The biaxial strain in the (001) plane is varied until the volume per atom of SnPbO3 (I4/mcm), calculated with PBEsol in Quantum ESPRESSO 7.5, lies within 0.02 Å³ of 13.40 Å³. The choice is limited to -1.5, -0.75, 0, +0.75 and +1.5 %, since runs are possible only there.

Starting at 0 %, the value is 13.50 Å³.

The value so far is too high. Since stretching a crystal usually gives it more volume, the next setting is -0.75 %, which gives 13.39 Å³.

The target is reached at -0.75 %, where the value is 13.39 Å³.